Tuning the density of Cd2HgSeS2 (P3m1) by biaxial strain in the (0001) plane

Using PET-OMAD-S in UPET 0.3.1, I searched for the biaxial strain in the (0001) plane at which Cd2HgSeS2 (P3m1) has a density of 5.94 g/cm³, within 0.01 g/cm³. My runs can be set up at -0.8, 0, +0.8 and +1.6 % and nowhere else.

At 0 %, the first run gives 6.05 g/cm³. The current value is too high. From physics, stretching a crystal usually lowers its density. The next setting is therefore +0.8 %, and there the value is 6.00 g/cm³.

A straight line through the two latest runs points to about +1.76 %. The nearest available setting is +1.6 %, where I obtained 5.94 g/cm³. This is within the tolerance, so I ended the search here.